For Sb2TeSe2 (R-3m), we search for the strain along [0001] under uniaxial stress that brings the minimum direct gap to 0.508 eV, allowing a deviation of 0.010 eV. All runs use r2SCAN+D4 in VASP 6.6.1. Only the following settings are available for runs: -2, -1, 0, +1 and +2 %.

At 0 %, the starting point, the result is 0.617 eV. We are above the target and do not yet know in which direction the value falls, so a second run is made at +1 %. It yields 0.672 eV. From a straight line through the last two points we estimate -2.0 %. The closest setting available is -2 %, giving 0.506 eV. This meets the target: at -2 % the value is 0.506 eV, after three runs.

The runs discussed so far are summarised below, in the sequence in which they were performed.

```
strain (%)  minimum direct gap (eV)
0                             0.617
1                             0.672
-2                            0.506
```